There are 10 candidates, all crystals that contain sulfur. The goal is a bulk modulus of 52 GPa, with a tolerance of 1 GPa. Calculations use PET-OMat-S in UPET 0.3.1, one crystal at a time.

Each candidate has a volume per atom from earlier calculations. These are listed below.

```
candidate	structure	volume per atom (Å³)
Ga2CS	P3m1	16.5
MgZn2CdSe2S2	Cm	24.1
ZnBeS2	P6_3mc	17.3
Zn3Hg3TeSe3S2	P31m	26.7
ZnCd2SeS2	P3m1	25.3
MgAg2SiS4	Pmn2_1	22.1
Zn5Cd2Te6S	R3m	30.0
MgCd3S4	P-43m	25.4
Pb8TeSe3S4	Pm	29.1
CdAgAsS3	Cc	23.6
```

Among crystals that contain sulfur, a larger volume per atom mostly goes with a lower bulk modulus. Earlier results show this. The choice of candidate follows it. Pb8TeSe3S4 is calculated first. It gives 46 GPa. The result falls short of the target. So the search moves to a smaller volume per atom, picking Zn3Hg3TeSe3S2 (26.7 Å³). The result is 48 GPa. Linear estimate for the volume per atom: about 21.9 Å³. Nearest remaining candidate: MgAg2SiS4, at 22.1 Å³. Result: 55 GPa. By a linear estimate, the target lies near a volume per atom of 24.1 Å³. The next candidate is MgZn2CdSe2S2 (24.1 Å³), the closest left. It gives 55 GPa. Too high. ZnCd2SeS2, with a larger volume per atom of 25.3 Å³, comes next. It yields 52 GPa. This is the crystal that was looked for. The search took five runs.